We are looking among 13 crystals of space group R32 for one with a minimum direct gap of 4.23 eV, to within 0.10 eV. Each candidate is calculated separately with r2SCAN in VASP. The atomic positions and cell shapes used here were obtained earlier with PBE.

The table below lists the mean atomic mass of each candidate, which is already known.

```
candidate   mean atomic mass (u)
LaScAl2O6                  33.38
MgHfAl2O6                  35.28
BaHfAl2O6                  46.58
LuSc2BiO6                  56.99
SrHfAl2O6                  41.61
SnPbO3                     74.78
AlGaSe3                    66.72
Ti2SnPbO6                  51.76
LaSc3B4O12                 25.45
LuAl2BiO6                  53.39
LaAl2SbO6                  41.06
HfAl2PbO6                  53.56
ZrAl2PbO6                  44.84
```

Earlier results for crystals of space group R32 show that those with a higher mean atomic mass mostly have a smaller minimum direct gap. We use this to guide the choice among the candidates. For SnPbO3, the first candidate, the minimum direct gap is 1.82 eV. That is too low, so next we take a crystal with a lower mean atomic mass: LuAl2BiO6, whose mean atomic mass is 53.39 u. It gives 3.04 eV. Drawing a straight line through the last two points, we expect the target near a mean atomic mass of 32.53 u. So we take LaScAl2O6 (33.38 u) and get 4.26 eV. That is close enough to 4.23 eV, and this crystal is the one we were after.